In this example we search 14 crystals that contain zirconium for one with a maximum zone-centre phonon frequency without LO shift of 212.83 cm⁻¹, within 30.00 cm⁻¹. Each candidate's maximum zone-centre phonon frequency without LO shift is calculated in turn with PET-OMAD-S in UPET 0.3.1. Earlier calculations give the volume per atom for every candidate, as shown here.

```
candidate,structure,volume per atom (Å³)
ZrTi2VN2,Amm2,12.467
Zr3VC2N2,R3m,11.312
ZrNb2PdSi4,Pm,15.466
Zr3CN2,P-3m1,12.106
ZrS,WC type,17.263
ZrW2,cubic Laves,18.160
Zr3Ge4Sn2C,Imm2,25.018
ZrSi5N8,I-4,10.557
ZrTaSiGe,Pmmm,17.033
Zr2SiC,Pmc2_1,14.315
Zr4AlIn,P-6m2,20.824
ZrTa2MoSi8,C222,14.482
Zr2SiN4,Pm,14.542
ZrAg,P4/nmm,19.358
```

Earlier results for crystals that contain zirconium show that those with a larger volume per atom mostly have a lower maximum zone-centre phonon frequency without LO shift. We use this to guide our choice.

Our first calculation is for Zr2SiC, and it gives 455.72 cm⁻¹. Since the value is too high, we look for a larger volume per atom. ZrW2 has 18.160 Å³, and its result is 260.98 cm⁻¹. A linear estimate from the last two results suggests a volume per atom of about 19.111 Å³. Among those left, ZrAg is nearest at 19.358 Å³. Its result is 212.00 cm⁻¹. That is close enough to the target of 212.83 cm⁻¹, so the search ends with this crystal.